Among 12 crystals of two elements, I looked for one with an electronic permittivity of 9.7, give or take 0.3. Each candidate was calculated separately with LDA in Quantum ESPRESSO.

Earlier calculations give the following minimum direct gap for the candidates:

```
candidate           minimum direct gap (eV)
LiCl (CsCl type)                       4.81
AlAs (wurtzite)                        1.70
BP (wurtzite)                          2.72
Ga2O3 (R-3c)                           3.27
BaSe (rock salt)                       1.91
GaN (rock salt)                        3.20
BaO2 (I4/mmm)                          1.98
LiF (zinc blende)                      8.00
CaF2 (fluorite)                        7.63
MgTe (zinc blende)                     2.38
SnO2 (Fd-3m)                           1.74
HfO2 (P4_2/nmc)                        4.68
```

Earlier results for crystals of two elements show that a larger minimum direct gap mostly goes with a lower electronic permittivity, so that's a useful guide for picking the next candidate.

I started with MgTe, which gives 5.6. Too low means going to a smaller minimum direct gap. For AlAs (minimum direct gap 1.70 eV) the result is 9.5. AlAs meets the target with 9.5, against 9.7, after two runs.